The aim of this part of the work was to locate the biaxial strain in the (001) plane for which the density of PbTiO3 (I4/m) equals 6.367 g/cm³ within a tolerance of 0.010 g/cm³. The calculations were carried out with PBE in CP2K 2026.2. Since runs are possible only at 0, +0.75, +1.5 and +2.25 %, the answer is restricted to these values.

The first calculation, at 0 %, gives 6.571 g/cm³. It is known that stretching a crystal usually lowers its density. As the current result was too high, this pointed to +1.5 % as the next setting, and the run there gave 6.430 g/cm³.

Drawing a straight line through the last two points suggests that the target is reached at roughly +2.17 %. At the nearest available setting, +2.25 %, the calculation yields 6.362 g/cm³. This is close enough to the target of 6.367 g/cm³ to fall within the tolerance, which ended the search.